## Screening of crystals that contain gallium for a target minimum direct gap

The task was to find which of 9 crystals that contain gallium had a minimum direct gap of 1.81 eV, within 0.06 eV. The minimum direct gap was calculated with HSE06 in the unnamed plane-wave code for one candidate at a time. The table below lists the mean nearest-neighbour distance of each candidate, taken from earlier calculations.

```
candidate          mean nearest-neighbour distance (Å)
Sc3GaInN5 (Imm2)                                 2.190
AlGaIn2P4 (R3m)                                  2.413
AlGaIn2S4 (I-42m)                                2.468
AlGaIn2N4 (R3m)                                  1.970
AlGaAg2O4 (R-3m)                                 1.994
AlGaIn2As4 (R3m)                                 2.505
GaAlAs2 (I-42d)                                  2.460
Ga4C3 (R-3m)                                     2.008
AlGaIn2Sb4 (R3m)                                 2.708
```

For crystals that contain gallium, earlier results had shown that a larger mean nearest-neighbour distance mostly went with a smaller minimum direct gap. The next candidate was chosen with this in mind.

1. For the first candidate, AlGaIn2Sb4, the minimum direct gap was 0.43 eV.
2. The value was too low. The next candidate therefore had a smaller mean nearest-neighbour distance: AlGaIn2P4, with 2.413 Å, which gave 1.79 eV.

The result was within the tolerance, so this crystal was the one looked for.